## Searching among selenium-doped crystals for a chosen change in volume per atom

The search here runs through 11 selenium-doped crystals, looking for a change in volume per atom of 10.6 % within 0.4 %. Each candidate is calculated in turn with r2SCAN+D3(BJ), using the unnamed plane-wave code. The table below lists the distance to the site's neighbours of each candidate, taken from earlier calculations.

| candidate | crystal structure | defect | mean distance to neighbours (Å) |
|---|---|---|---|
| InSbS | C2/m | Se-doped, cell of 36 atoms | 2.67 |
| BeCl2 | Ibam | Se-doped, cell of 30 atoms | 2.21 |
| AlIn5As6 | Cm | Se-doped, cell of 36 atoms | 2.68 |
| In3Te4 | R-3m | Se-doped, cell of 28 atoms | 2.70 |
| GeN2 | Pa-3 | Se-doped, cell of 24 atoms | 1.77 |
| LiNbO3 | R3c | Se-doped, cell of 40 atoms | 2.44 |
| HfNb3O6 | R-3 | Se-doped, cell of 40 atoms | 2.55 |
| Al2AsP | P3m1 | Se-doped, cell of 48 atoms | 2.53 |
| SrCu4As2 | R-3m | Se-doped, cell of 28 atoms | 2.49 |
| SrSiO3 | cubic perovskite | Se-doped, cell of 40 atoms | 2.33 |
| ZnSnP2 | I-42d | Se-doped, cell of 40 atoms | 2.54 |

For selenium-doped crystals, earlier calculations suggest that the change in volume per atom is mostly smaller when the distance to the site's neighbours is larger. The choice of candidates follows that trend. The first candidate is Se-doped HfNb3O6, and its change in volume per atom comes out as 2.3 %. Below the target, then. Next in line is Se-doped GeN2, chosen for its smaller distance to the site's neighbours of 1.77 Å, and it gives 10.7 %. This is the crystal the search was looking for, found after two runs.